### Selection by ionisation energy from films that contain aluminium

The task in this entry is to find, among 14 films that contain aluminium, one whose ionisation energy is 5.518 eV within 0.060 eV. Each candidate is calculated separately with HSEsol in VASP. The structures used here had been relaxed beforehand with PBEsol, not with the method of the calculations themselves. The following table collects the band gaps of the candidates, taken from earlier calculations.

<table>
<tr><th>candidate</th><th>crystal structure</th><th>film</th><th>band gap (eV)</th></tr>
<tr><td>AlGa2SbAs2(010)</td><td>Imm2</td><td>6.2 Å</td><td>0.470</td></tr>
<tr><td>Al2InAsP2(11-20)</td><td>P3m1</td><td>8.0 Å</td><td>1.919</td></tr>
<tr><td>Al3InN4(11-20)</td><td>P3m1</td><td>8.0 Å</td><td>2.509</td></tr>
<tr><td>Y6Sc3Al3Se4O14(11-20)</td><td>–</td><td>8 Å, Se at the surface</td><td>3.715</td></tr>
<tr><td>Al2CS(11-20)</td><td>R3m</td><td>3.4 Å</td><td>2.621</td></tr>
<tr><td>AlIn2AsP2(11-20)</td><td>P3m1</td><td>6.1 Å</td><td>1.094</td></tr>
<tr><td>GaAlSb2(11-20)</td><td>R3m</td><td>4.3 Å</td><td>1.815</td></tr>
<tr><td>ScAl2Ga3N6(10-10)</td><td>P31m</td><td>14.5 Å</td><td>3.582</td></tr>
<tr><td>AlIn2Sb2As(11-20)</td><td>P3m1</td><td>4.4 Å</td><td>1.964</td></tr>
<tr><td>Y2ScAlN4(010)</td><td>C2/m</td><td>8.1 Å</td><td>1.591</td></tr>
<tr><td>AlInSbAs(11-20)</td><td>R3m</td><td>4.3 Å</td><td>2.082</td></tr>
<tr><td>AlGa3InAs5(010)</td><td>Imm2</td><td>8.1 Å</td><td>1.541</td></tr>
<tr><td>AlGaInAs3(100)</td><td>Imm2</td><td>8.2 Å</td><td>1.588</td></tr>
<tr><td>AlN(110)</td><td>rock salt</td><td>7.2 Å</td><td>1.911</td></tr>
</table>

In earlier results for films that contain aluminium, crystals with a larger band gap mostly had a higher ionisation energy. I rely on this when picking the next candidate. A first calculation, for ScAl2Ga3N6(10-10), gives an ionisation energy of 6.799 eV. The value exceeds the target. Next comes AlInSbAs(11-20), with a smaller band gap of 2.082 eV, and it gives 5.610 eV. From the last two results, a straight line points to a band gap of about 1.966 eV. I take AlIn2Sb2As(11-20), whose band gap of 1.964 eV is the closest remaining, and get 5.488 eV. This crystal fits 5.518 eV, and it ends the search after three runs.